We want the biaxial strain in the (0001) plane that brings the minimum direct gap of Al3GaS6 (R3) to 2.07 eV, to within 0.01 eV. Calculations with PBE in GPAW 26.7.0 are used to find it. Calculations are available only at the following settings: -0.8, 0, +0.8 and +1.6 %.

A first run at +0.8 % yields 1.98 eV. The value is too low. With only one run we cannot tell the direction, so we try 0 % next and get 2.03 eV. Fitting a straight line to the last two runs places the target at about -0.64 %. We take -0.8 %, the nearest available setting, which yields 2.07 eV. With that, the target is reached within the tolerance and the workflow stops.